The aim is to establish, by optB88-vdW calculations in SIESTA 5.4.2, the biaxial strain in the (11-20) plane at which the density of Ir (hcp) equals 20.947 g/cm³ to within 0.050 g/cm³. For this study, calculations are possible at 0, +1.2, +2.4 and +3.6 % and at no other setting.

The first run, at 0 %, gives 21.635 g/cm³. It is known that stretching a crystal usually lowers its density. As the present value is too high, the next run uses +2.4 %, which returns 20.953 g/cm³. This is within tolerance of the target, so the search ends after two runs.